Which of 11 crystals that contain nitrogen has a shear modulus of 152.6 GPa, within 4.0 GPa? The shear modulus is calculated with PET-OMat-S in UPET for one candidate at a time. Values of the volume per atom for all candidates are available from earlier calculations and appear below.

```
candidate   structure  volume per atom (Å³)
Mg6Zn2CN       P4/mmm                 16.39
Zr4CN3         I4/mmm                 12.37
ZrHfNbN3         Imm2                 11.62
HfTa2N3          P2/m                 11.07
Zr2Hf2TiN5       Immm                 11.51
Ta5Nb3C2N2         Pm                 13.88
AlWN2           P-3m1                  9.38
Ca6SnBiN2       Fm-3m                 23.64
Zn5CdW2N8          P1                 13.09
ZrCr3CN3         P3m1                  9.34
HfCrN2         P4/mmm                 10.59
```

For crystals that contain nitrogen, earlier results indicate that the shear modulus is mostly lower where the volume per atom is larger. The search uses this as a guide.

1. The search starts with Mg6Zn2CN, which gives 43.3 GPa.
2. That is too low, so a crystal with a smaller volume per atom comes next: ZrCr3CN3, whose volume per atom is 9.34 Å³. It gives 151.5 GPa.

The target of 152.6 GPa is met by ZrCr3CN3, which gives 151.5 GPa.